Objective: identify which of 12 crystals that contain yttrium has a maximum zone-centre phonon frequency without LO shift of 472 cm⁻¹, within 20 cm⁻¹. The maximum zone-centre phonon frequency without LO shift is calculated for one candidate at a time with LDA in the unnamed plane-wave code.

For each candidate, the mean nearest-neighbour distance from earlier calculations is as follows.

```
candidate      structure  mean nearest-neighbour distance (Å)
Y2Se3              P-3m1                               2.7975
YBiTeO2             I4mm                               2.4610
Y3GaInN5             R3m                               2.3133
YNbSiGeSe8         I-4m2                               2.3817
Y2ScGaN4            R-3m                               2.2561
YNbPb2O6           Fm-3m                               2.1736
Y2MnRuO6           Fm-3m                               2.0083
YPdSn       half-Heusler                               2.8107
YSc2In2N5           Imm2                               2.2538
YMg2            P6_3/mmc                               3.0873
Ba2YNbO6           Fm-3m                               2.1913
Y2O3                R-3c                               2.2067
```

Selection rule, valid for crystals that contain yttrium: a larger mean nearest-neighbour distance mostly indicates a lower maximum zone-centre phonon frequency without LO shift, according to earlier results.

1. Run 1, YPdSn: 173 cm⁻¹.
2. Below target. Selecting a smaller mean nearest-neighbour distance: YNbSiGeSe8, mean nearest-neighbour distance 2.3817 Å, result 478 cm⁻¹.

This crystal meets the criterion, which concludes the search.